The minimum direct gap of V2ZnO6 (C2) and the biaxial strain in the (001) plane needed to reach a given value

We now ask at which biaxial strain in the (001) plane the minimum direct gap of V2ZnO6 (C2) reaches 2.61 eV, to within 0.01 eV, and we answer this with calculations using PBEsol in the unnamed code. We should keep in mind that runs are possible only at 0, +0.75, +1.5 and +2.25 %.

Our first run is made at 0 % and returns 2.64 eV. The first run was made at one end of the range of settings, and its value came out too high. Only settings on one side of it are left to try, so we turn next to +0.75 %, which gives 2.61 eV. Since this is within the tolerance of the target, the search ends at this point.